We now use CP2K 2026.2 and rev-vdW-DF2 to find out at what share of S replaced by Se the lattice parameter c of GeS (R3m) comes to 10.20 Å, allowing a tolerance of 0.02 Å. You cannot pick any setting you like, though. A run can be carried out at 0, 25, 50, 75 and 100 % only.

At 75 %, the first run comes out at 10.34 Å. This is above the target. To see which way to move, we need a second run, so we try 100 % and get 10.41 Å. Using a linear estimate based on the last two runs, the target should lie at about 25 %. We try 25 %, the nearest available setting, which gives 10.19 Å. The result is close enough to the target value of 10.20 Å, so no further runs are needed.

To sum up, the following table gathers the runs described so far, listed in the order in which they were done.

| share replaced (%) | c (Å) |
|---|---|
| 75 | 10.34 |
| 100 | 10.41 |
| 25 | 10.19 |